For CdSe (wurtzite), we looked for the share of Cd replaced by Zn at which the transverse speed of sound was 2.19 km/s, give or take 0.05 km/s. We ran PBEsol in VASP 6.6.1 at one setting after another. We restricted ourselves to 0, 25, 50, 75 and 100 %, because no calculations could be carried out at any other setting.

We started at 75 % and got 2.07 km/s.

Too low. One run did not tell us the direction, so we made a second one at 50 % and got 1.90 km/s.

The last two runs defined a straight line, which met the target at about 93 %. We chose 100 % as the nearest setting, and it gave 2.30 km/s.

We had run out of settings to try. The two neighbouring settings 75 % and 100 % bracketed the target of 2.19 km/s, yet both missed the tolerance. Of the two, 100 % came closer, giving 2.30 km/s. A linear estimate between them put the target at roughly 88 %.